## Search among crystals that contain scandium for a crystal with a given density of states near the Fermi level

The question is which of 9 crystals that contain scandium has a density of states near the Fermi level of 1.346 states/eV per atom, within 0.050 states/eV per atom. I calculate the density of states near the Fermi level for one candidate at a time with PBE in CP2K. For each candidate the volume per atom is available from earlier calculations and is listed here.

```
candidate	structure	volume per atom (Å³)
MgScHC	P4/mmm	11.70
ScFePd	Imma	16.24
Sc4HgPb	P-6m2	23.28
ScNb3	P2/m	19.18
ScTiAl2O6	P-3m1	10.36
ScTiInC	P-6m2	16.72
YMgScOs	F-43m	20.47
ScTaZnPt	P4mm	17.37
Sc2PC2	I4/mmm	12.76
```

Guide for the search: among crystals that contain scandium, earlier results show that a larger volume per atom mostly comes with a higher density of states near the Fermi level. I start with ScTaZnPt. Its density of states near the Fermi level comes out as 0.697 states/eV per atom. Too low. The next candidate has a larger volume per atom: Sc4HgPb (23.28 Å³). The result is 1.380 states/eV per atom. The result is close enough to 1.346 states/eV per atom, so this crystal is my answer.